# Matching a desired lattice parameter c within a set of crystals of space group P-31c

Which of 9 crystals of space group P-31c reaches a lattice parameter c of 9.79 Å, within 0.10 Å? To answer this, I computed the lattice parameter c of one candidate at a time with SevenNet-0 in SevenNet 0.13.0.

For all candidates the mean atomic mass is available beforehand. I list it in the following table.

| candidate | mean atomic mass (u) |
|---|---|
| CaLiAlF6 | 20.89 |
| Ag5HgSbO6 | 73.67 |
| LiZnAlF6 | 23.70 |
| Ge6O | 64.54 |
| LiMgAlF6 | 19.14 |
| Sn6O | 104.04 |
| Cu5HgSbO6 | 56.62 |
| SrLiAlF6 | 26.17 |
| Au5HgSbO6 | 107.94 |

Earlier results for crystals of space group P-31c show that those with a higher mean atomic mass mostly have a larger lattice parameter c. I used this trend to guide the choice of candidates. My first calculation was for Sn6O, giving 11.14 Å. The value exceeds the target. I therefore chose a candidate with a lower mean atomic mass, namely Ge6O (64.54 u), and obtained 9.80 Å. This agrees with 9.79 Å within the tolerance, so no further candidates needed to be examined.